The aim is to find the pressure at which CoSi2 (fluorite) has a Fermi velocity of 7.60 ×10⁵ m/s, within 0.01 ×10⁵ m/s. The Fermi velocity is calculated with PBEsol in the unnamed code. Only the settings 0, 2, 4 and 8 GPa are accessible to the calculations.

The search starts at 0 GPa, which gives 7.52 ×10⁵ m/s. The first run used the outermost setting and gave a value that is too low. Only settings on one side remain, so the next run uses 4 GPa. It gives 7.63 ×10⁵ m/s.

Fitting a straight line to the last two results puts the target near 2.9 GPa. The run is made at 2 GPa, the nearest available setting, and gives 7.58 ×10⁵ m/s. Between 2 GPa and 4 GPa there is no further setting, and the target of 7.60 ×10⁵ m/s lies between their two results. Neither result is within the tolerance. The best available result is 7.58 ×10⁵ m/s for 2 GPa. A straight line through both results crosses 7.60 ×10⁵ m/s at about 2.8 GPa.